**Selection from crystals that contain ruthenium by bulk modulus**

The bulk modulus was to come to 112.9 GPa, within 5.0 GPa, for one of 11 crystals that contain ruthenium. The candidates were calculated singly with MACE-MPA-0 in MACE 0.3.16. Earlier calculations had already given the formation energy of every candidate. These values are listed below.

```
candidate   structure  formation energy (eV/atom)
TiTaNbRu3        P4mm                       -0.44
BaSrLaRuO6         R3                       -2.51
AlCoCuRu         P4mm                       -0.09
GaRu2P           P2_1                       -0.41
Co3NiRu3          R3m                        0.17
Sr2LaRuO6         R-3                       -2.52
CoRuSiGe       Pmn2_1                       -0.38
TiRu2W         P4/mmm                       -0.29
Ti7Al4Ru3        P4mm                       -0.50
TiAlNiRu         P4mm                       -0.65
IrRuSi2        Pmn2_1                       -0.68
```

The candidates were ordered using earlier results for crystals that contain ruthenium: in those, a higher formation energy mostly meant a higher bulk modulus.

Ti7Al4Ru3 came first and gave a bulk modulus of 131.4 GPa. Since the value exceeded the target, TiAlNiRu, with its lower formation energy of -0.65 eV/atom, was taken next, giving 182.9 GPa. Against the rule of thumb, TiAlNiRu took the result further from the target. The formation energy was clearly not the only factor, and the search continued. Being too high, the result pointed to a lower formation energy. Sr2LaRuO6 (-2.52 eV/atom) was calculated next and gave 115.1 GPa. That result was within the tolerance, and the search among the crystals ended with this one.